## Which of the crystals that contain germanium has the wanted effective electron mass

We search among 13 crystals that contain germanium for one with an effective electron mass of 0.24 mₑ within 0.01 mₑ, computing one candidate after the other with PBE+D3(BJ) in GPAW. Before these calculations, PBE relaxes the crystal structures.

From earlier calculations we already know the band gap of every candidate. The table collects these values.

```json
[
  {"candidate": "Si3GeO8", "structure": "C2/m", "band gap (eV)": 3.55},
  {"candidate": "Be2SiGeAs4", "structure": "I-4", "band gap (eV)": 0.61},
  {"candidate": "Si2GeO6", "structure": "C2", "band gap (eV)": 4.60},
  {"candidate": "SiGe3N4O2", "structure": "P1", "band gap (eV)": 3.09},
  {"candidate": "CdSiGeSnO7", "structure": "P1", "band gap (eV)": 2.12},
  {"candidate": "Si2GeSnO8", "structure": "Pm", "band gap (eV)": 1.79},
  {"candidate": "SiGePbN4", "structure": "Pm", "band gap (eV)": 0.49},
  {"candidate": "CdGe2SnO7", "structure": "C2", "band gap (eV)": 1.70},
  {"candidate": "MgZnGe2O6", "structure": "C2/c", "band gap (eV)": 2.42},
  {"candidate": "PbGeO3", "structure": "R32", "band gap (eV)": 0.97},
  {"candidate": "GeO2", "structure": "P3_121", "band gap (eV)": 3.25},
  {"candidate": "SiGeO4", "structure": "C2", "band gap (eV)": 4.19},
  {"candidate": "SiGeN2O", "structure": "Cc", "band gap (eV)": 3.64}
]
```

Earlier results on crystals that contain germanium guide the search. In that group, crystals whose band gap is larger mostly have a larger effective electron mass.

The search begins with Si2GeSnO8 and obtains 0.30 mₑ. We need a smaller band gap and take PbGeO3, with 0.97 eV. It returns 0.58 mₑ. The result for PbGeO3 moves away from the target, against the rule of thumb, so the band gap is not all that counts. The search continues. We need a smaller band gap and take SiGePbN4, with 0.49 eV. It returns 0.25 mₑ. With this the target 0.24 mₑ is reached, and this crystal is our answer. The search uses three runs.